We sought the biaxial strain in the (001) plane at which the mean nearest-neighbour distance of GaW4S8 (F-43m) reaches 2.326 Å, within 0.001 Å. The mean nearest-neighbour distance was calculated with PET-OMAD-S in UPET. Only -0.75, 0, +0.75 and +1.5 % are available as settings for the runs.

The run at 0 % gives 2.330 Å. It is known that stretching a crystal usually moves its atoms apart. The result so far was too high, so the next setting was -0.75 %. This gave 2.326 Å. This meets the target within the tolerance. The search required two runs.